Calculations with PBE in CP2K 2026.2 locate the thickness of a film with (001) faces that brings the density of states near the Fermi level of TiC (rock salt) to 0.155 states/eV per atom, within 0.004 states/eV per atom. The computed data cover only the settings 4.3, 8.6, 12.9 and 17.2 Å.

The first run, at 17.2 Å, gives 0.124 states/eV per atom. A value below the target at the outermost setting leaves settings on one side only. The next, 8.6 Å, yields 0.155 states/eV per atom. The result matches the target of 0.155 states/eV per atom within the tolerance, so the search ends after two runs.